I have 9 crystals of space group P4/mmm that contain nitrogen to choose from and want one with a density of states near the Fermi level of 0.37 states/eV per atom, within 0.01 states/eV per atom. The density of states near the Fermi level is calculated with WC in FLEUR MaX-R8.1, candidate by candidate. All structures come from an earlier relaxation with r2SCAN.

The table below gives the mean atomic mass of each candidate, which is known in advance.

```
candidate,mean atomic mass (u)
Hf3TiN4,80
HfTiCN,63
TiNbCN,42
Hf3TaN4,97
ZrHf3N4,85
TiVCN,31
ZrNbN2,53
TiTaCN,64
TiMoCN,42
```

For crystals of space group P4/mmm that contain nitrogen, earlier results suggest that the density of states near the Fermi level is mostly lower where the mean atomic mass is higher. I let this guide the search. For ZrNbN2, the first crystal I calculate, the result is 0.45 states/eV per atom. That is too high, so I turn to a crystal with a higher mean atomic mass: Hf3TiN4, whose mean atomic mass is 80 u. It gives 0.36 states/eV per atom. This is the crystal I was looking for, so the search ends here.